# Control of the shortest interatomic distance of Li (bcc) by shear strain ε_xy

At which shear strain ε_xy does the shortest interatomic distance of Li (bcc) reach 2.963 Å, within 0.002 Å? We answer this with PBEsol calculations in the unnamed plane-wave code. Calculations are available only at 0, +0.29, +0.57, +0.86, +1.14, +1.43, +1.71 and +2 %.

A first calculation at +1.71 % yields 2.940 Å. A second point is needed, as the value is too low and its trend unknown. At +0.86 %, it is 2.957 Å.

A straight line through the last two runs reaches the target at about +0.56 %. The nearest available setting, +0.57 %, gives 2.963 Å. The result lies within tolerance, so the search stops after three runs.